For Al3FeCo4 (P4/mmm), we look for the biaxial strain in the (100) plane that brings the mean nearest-neighbour distance to 2.4738 Å, allowing a tolerance of 0.0010 Å. Each run is a PBE calculation in VASP. Only the following settings can be computed: 0, +1, +2 and +3 %.

We start with +3 % and obtain 2.4848 Å. We know that stretching a crystal usually moves its atoms apart. With the current value too high, this points to +1 % as the next setting, and the run there gives 2.4651 Å.

Fitting a straight line to the last two points, we expect the target at roughly +1.9 %. The closest available choice, +2 %, yields 2.4743 Å. With this, the target of 2.4738 Å is met within the tolerance, and we stop.